Selecting from crystals that contain nickel by degree of spin polarisation near the Fermi level

The task is to find a crystal with a degree of spin polarisation near the Fermi level of 22.51 %, within 2.00 %, among 11 crystals that contain nickel. The degree of spin polarisation near the Fermi level of each candidate is computed separately with RPBE in SIESTA. Before the calculations, each structure was relaxed using PBE.

The table lists the known mean atomic mass of every candidate.

| candidate | structure | mean atomic mass (u) |
|---|---|---|
| FeNiSi2O6 | R-3 | 26.67 |
| MnCo2Ni | Pmm2 | 57.87 |
| VFeNi3Pt3 | P-4m2 | 108.51 |
| Fe4Ni3 | C2/m | 57.07 |
| Fe7NiN2 | P4/mmm | 47.76 |
| MnFeCo2Ni4 | Pmm2 | 57.93 |
| Ga2Fe3Co3Ni2 | P4mm | 60.12 |
| Co2NiMo | Pmm2 | 68.13 |
| NiO | rock salt | 37.35 |
| FeNi | Cccm | 57.27 |
| MnFeNi6 | P4/mmm | 57.87 |

The choice is guided by a trend seen in earlier results for crystals that contain nickel: a higher mean atomic mass mostly comes with a lower degree of spin polarisation near the Fermi level.

The first run concerns FeNi and gives 66.40 %.

The value exceeds the target, so the choice moves to a higher mean atomic mass. Co2NiMo (68.13 u) gives 21.47 %.

This crystal is the one sought, and the search ends.